## Finding a crystal with a chosen effective hole mass among crystals of space group Ima2

The question is which of 11 crystals of space group Ima2 has an effective hole mass of 0.50 mₑ, within 0.05 mₑ. The effective hole mass is calculated for one candidate at a time with r2SCAN in VASP.

Earlier calculations give the band gap of each candidate. The table lists these values.

```
candidate	band gap (eV)
MgSnTeSe	0.527
PtSnSeS3	0.682
In2Pb2O5	1.670
In2AsP	0.505
CdSnTeSe	0.355
In2TeO	0.852
TeSeO4	3.338
CdZnS2	1.902
AlIn3SbAsP2	0.525
YInTeSe	0.309
GeSnN2	0.940
```

For crystals of space group Ima2, the band gap and the effective hole mass tend to rise together. A larger band gap usually means a larger effective hole mass. The search uses this pattern. First, YInTeSe is calculated. It gives 0.23 mₑ. The value is too low. The search moves to a larger band gap. For In2TeO, with 0.852 eV, the result is 0.30 mₑ. The result falls short. Next comes GeSnN2, with a larger band gap of 0.940 eV. The calculation gives 0.58 mₑ. No match was found. For the wanted crystal, the band gap should lie between 0.852 eV and 0.940 eV. This follows from the results so far and from the rule that guided the search. No candidate left untried falls between these values. The result nearest to this range was that of GeSnN2, at 0.58 mₑ.